Screening crystals of space group Pnma for a target band gap

The aim is to find which of 15 crystals of space group Pnma has a band gap of 5.39 eV, within 0.20 eV. The band gap is calculated for one candidate at a time with r2SCAN in VASP 6.6.1.

For each candidate, the mean atomic mass is available in advance:

| candidate | mean atomic mass (u) |
|---|---|
| YPt | 142 |
| K2PO3F | 25 |
| BaZrS3 | 65 |
| PbZrO3 | 69 |
| ZnIn2O4 | 51 |
| TiGe | 60 |
| SrCaSi | 52 |
| CsSrBr3 | 92 |
| MgGeO3 | 29 |
| TiPtSi | 90 |
| RuGe | 87 |
| GaPbBO4 | 50 |
| CsKPO3F | 39 |
| Mg2SiO4 | 20 |
| CaTiO3 | 27 |

The candidates are crystals of space group Pnma. For such crystals of space group Pnma, earlier results link a higher mean atomic mass with a smaller band gap in most cases. The choice relies on this link.

Starting with PbZrO3, the result is 3.15 eV.

To bring the value up, CsKPO3F is calculated next, with a lower mean atomic mass of 39 u. It yields 5.48 eV.

The value falls inside the tolerance. This is the crystal the search was for.